This page tracks a search among 12 films that contain potassium. The goal is a surface energy of 0.080 J/m², give or take 0.010 J/m². Candidates are calculated one by one with PBE in VASP. For each candidate, the mean nearest-neighbour distance is known from earlier calculations. The table lists these values.

```
candidate       crystal structure    film  mean nearest-neighbour distance (Å)
CsKTe3(110)                Cmc2_1   6.9 Å                                3.149
KNiS2(001)                   C2/c   7.6 Å                                2.363
KTlI2(110)                 P4/mmm   9.2 Å                                3.650
KFeSe2(001)                  C2/c   7.8 Å                                2.539
KSbO3(11-20)                  R-3  11.0 Å                                2.121
K2TaAgS4(010)                Fddd  16.9 Å                                2.565
K2NaCl3(110)               I4/mmm   6.2 Å                                2.902
KI(001)                 rock salt   7.2 Å                                3.540
KF(001)                 rock salt  10.8 Å                                2.689
KAg3Se2(100)                 C2/m  22.6 Å                                2.789
KNaTe(001)                   Pnma  14.1 Å                                3.211
K5BrCl4(11-20)               R-3m   6.8 Å                                3.150
```

The choice is guided by earlier results for films that contain potassium. They show that a larger mean nearest-neighbour distance mostly comes with a lower surface energy.

1. For KSbO3(11-20), the first candidate, we get 0.564 J/m².
2. This is too high. So we pick a crystal with a larger mean nearest-neighbour distance: KI(001), at 3.540 Å. It gives 0.080 J/m².

The result is close enough to the target. So this crystal is the one we wanted.